### Finding the pressure that gives Si7Sn9 (P3m1) its target density

At which pressure does the density of Si7Sn9 (P3m1) hit 5.124 g/cm³, within 0.020 g/cm³? We find out by running GFN1-xTB calculations in tblite 0.8.0. Keep in mind that the calculations can only be done at 0, 2, 4 and 6 GPa.

We start at 0 GPa and get 4.659 g/cm³. So far the result is too low. We know that pressure raises the density, so that points to 2 GPa as the next setting. It gives 4.840 g/cm³. A linear estimate from the last two points puts the target near 5.1 GPa, so we run the closest setting, 6 GPa, and get 5.135 g/cm³. That result is within the tolerance, which wraps up the search after three runs.